This search goes through 11 crystals of three elements one at a time, calculating the density with r2SCAN in VASP, until one reaches 5.1 g/cm³ within 0.3 g/cm³. For guidance, the known mean atomic mass of each candidate:

| candidate | mean atomic mass (u) |
|---|---|
| Si3CN4 (Pm) | 19.0 |
| Pd4Se3S5 (R3) | 68.6 |
| HfWO4 (Pc) | 71.1 |
| LiYGe (P6_3mc) | 56.2 |
| ZrTa2C3 (P-3m1) | 81.5 |
| CsBiF6 (R-3) | 57.0 |
| Pd3PtAs8 (R-3) | 92.8 |
| YIn5N6 (P-3m1) | 62.3 |
| CdHgS2 (Pmc2_1) | 94.3 |
| W3PN2 (R32) | 101.8 |
| TlCuO2 (P-4m2) | 75.0 |

Previous results suggest that, for crystals of three elements, the density is mostly higher where the mean atomic mass is higher. Candidates are picked with this in mind. The first candidate is ZrTa2C3, and its density comes out as 11.6 g/cm³. Since that is too high, Si3CN4 is run next for its lower mean atomic mass (19.0 u). It gives 3.0 g/cm³. Since that is too low, LiYGe is run next for its higher mean atomic mass (56.2 u). It gives 4.7 g/cm³. On a straight line through the last two results, the target would lie at a mean atomic mass of roughly 65.0 u. Among the remaining candidates YIn5N6 comes closest, with 62.3 u. It gives 8.0 g/cm³. The last two results, joined by a straight line, point to a mean atomic mass of about 56.9 u. Running CsBiF6 (57.0 u), the nearest remaining, gives 5.1 g/cm³. This crystal meets the target of 5.1 g/cm³, so no further candidates need checking.